The search covers 16 films with (11-20) faces that contain sulfur. The target is an electron affinity of 3.98 eV with a tolerance of 0.04 eV, and each candidate is calculated singly with LDA in GPAW 26.7.0. Before these calculations, all structures had been relaxed with PBEsol.

The starting point is the band gap of each candidate, taken from earlier calculations. The table lists them.

```
candidate          crystal structure                   film  band gap (eV)
CdZnS2(11-20)                    R3m                  5.9 Å           1.96
ScInS2(11-20)                      –  7 Å, S at the surface           1.02
MgCdS2(11-20)                   P3m1                  4.1 Å           2.92
B2CS(11-20)                      R3m                  8.7 Å           0.57
Pb2SeS(11-20)                   R-3m                  8.5 Å           1.06
MgZn3Se2S2(11-20)               P3m1                  9.8 Å           2.13
GaCuS2(11-20)                   P3m1                  3.7 Å           1.96
CdHgTeS(11-20)                  P3m1                  8.7 Å           1.04
MgCdTeS(11-20)                  P3m1                  8.6 Å           1.77
ZnS(11-20)                  wurtzite                  5.7 Å           2.67
Zn3SeS2(11-20)                  P3m1                  7.7 Å           2.14
In2CS(11-20)                     R3m                  7.6 Å           0.54
CdHgSeS(11-20)                   R3m                  4.2 Å           1.44
GeS(11-20)                       R3m                  9.4 Å           0.73
Zn2SeS(11-20)                    R3m                  7.8 Å           2.06
CsLuS2(11-20)               P6_3/mmc                  9.9 Å           1.95
```

Among films with (11-20) faces that contain sulfur, a larger band gap mostly goes with a smaller value of the electron affinity, according to earlier results. The search uses this relation.

The calculation begins with MgCdS2(11-20) and yields 3.81 eV. The value falls short of the target, so the search moves to a smaller band gap. The next candidate, ZnS(11-20), has 2.67 eV. It yields 3.76 eV. Contrary to the expected trend, ZnS(11-20) takes the value further from the target. This shows that the band gap is not the only factor. The search continues. Since the result is too low, a candidate with a smaller band gap is chosen. Zn3SeS2(11-20) has a band gap of 2.14 eV and gives 3.98 eV. This is the crystal that was looked for. No further candidate needs to be examined.